# Picking one of the films that contain zinc by its minimum direct gap

Which of 10 films that contain zinc has a minimum direct gap of 1.89 eV, give or take 0.06 eV? To answer this, we calculate the minimum direct gap of one candidate after another, using PW91 in SIESTA.

Earlier calculations already give the mean nearest-neighbour distance for each candidate, as listed in the following table.

| candidate | crystal structure | film | mean nearest-neighbour distance (Å) |
|---|---|---|---|
| MgZnSe2(11-20) | – | 8 Å, Se at the surface | 2.48 |
| MgZnO2(11-20) | R-3m | 6.0 Å | 2.02 |
| ZnS(10-10) | – | 10 Å, S at the surface | 2.30 |
| ZnS2(001) | Pa-3 | 12.0 Å | 2.24 |
| Zn3TeS2(10-10) | – | 10 Å, Te at the surface | 2.38 |
| Mg2Zn2TeSe3(11-20) | – | 8 Å, Te at the surface | 2.50 |
| ZnO(10-10) | wurtzite | 5.6 Å | 1.91 |
| MgZnTe2(100) | Pmn2_1 | 6.7 Å | 2.69 |
| ZnCdTe2(11-20) | R3m | 4.5 Å | 2.69 |
| Mg2ZnO3(001) | Immm | 9.1 Å | 2.06 |

Earlier results for films that contain zinc show that those with a larger mean nearest-neighbour distance mostly have a larger minimum direct gap, and we use this to guide the choice of candidates.

1. We start with ZnS(10-10), whose minimum direct gap comes out as 2.49 eV.
2. Because the value is above the target, we look for a smaller mean nearest-neighbour distance and take MgZnO2(11-20) (2.02 Å). Its result is 1.07 eV.
3. A straight line through the last two results puts the target at a mean nearest-neighbour distance of about 2.18 Å. Nearest remaining: ZnS2(001) (2.24 Å), which gives 1.86 eV.

This crystal is therefore the one we were looking for, and the search ends here.